**Matching a net spin moment per atom within crystals that contain iron**

Target: a net spin moment per atom of 1.527 μB ± 0.070 μB, among 14 crystals that contain iron. Each net spin moment per atom is calculated individually with LAK in VASP. Before these calculations, all structures had been relaxed with PBE. Known values of density of states near the Fermi level from earlier calculations are collected here for all candidates.

| candidate | structure | DOS within 0.2 eV of the Fermi level (states/eV per atom) |
|---|---|---|
| MnFeAs2O6 | Cm | 0.2 |
| KTaFeBiO6 | P4mm | 0.3 |
| Fe3PdN | Pm-3m | 0.6 |
| FeNi2 | Cmmm | 0.7 |
| FeCl2 | rutile | 1.2 |
| CrFeNiPt | P4mm | 0.7 |
| CaFeCO2 | P4/mmm | 0.2 |
| FeRu | Cmmm | 0.6 |
| FeCoPd2 | Pmm2 | 0.6 |
| FeCo7 | Cmm2 | 0.8 |
| Fe2NiCu | P3m1 | 0.6 |
| MnFe3 | P4/mmm | 0.7 |
| FeNi | C2/m | 0.7 |
| BaFeCO2 | P4/mmm | 0.2 |

Earlier results for crystals that contain iron show that those with a higher density of states near the Fermi level mostly have a larger net spin moment per atom. This guides the choice of the next candidate.

For KTaFeBiO6, the first candidate, the calculated net spin moment per atom is 0.346 μB. Below the target, so the search turns to a higher density of states near the Fermi level. FeCo7, at 0.8 states/eV per atom, yields 1.905 μB. Too high. The next candidate, FeNi2, has a lower density of states near the Fermi level of 0.7 states/eV per atom and gives 1.510 μB. This crystal matches the target of 1.527 μB, and the search ends after three runs.